Matching a required density within crystals that contain iron

The search covers 8 crystals that contain iron. Target: a density of 4.9 g/cm³, tolerance 0.2 g/cm³. Each candidate is calculated separately with PBEsol in Quantum ESPRESSO 7.5.

Each candidate's mean atomic mass is available in advance, as listed:

```
candidate,structure,mean atomic mass (u)
FeCu,R-3m,59.7
La4MnFeCo2Si4,I-42m,74.7
FeSe2,Pnnm,71.3
FeF2,rutile,31.3
Fe4CoO5,I4/mmm,36.2
FePdAs2Se2,P2_1,78.3
FeCN2,Cmcm,24.0
Fe3Sn,P6_3/mmc,71.6
```

Within crystals that contain iron, earlier results link a higher mean atomic mass to a higher density in most cases. The selection relies on this.

Starting with FeCu, the calculated density is 8.8 g/cm³. The last value is too high. Moving to a lower mean atomic mass, the next candidate is FeCN2, with 24.0 u. It gives 4.1 g/cm³. By a linear estimate from the last two results, the target lies at a mean atomic mass near 30.1 u. FeF2, at 31.3 u, is the closest remaining candidate and gives 4.4 g/cm³. The last value is too low. Moving to a higher mean atomic mass, the next candidate is Fe4CoO5, with 36.2 u. It gives 6.3 g/cm³. The mean atomic mass window set by the results and the search rule, 31.3 u to 36.2 u, contains no untried candidate, so the search ends without a match. The closest result was for FeF2, which gave 4.4 g/cm³.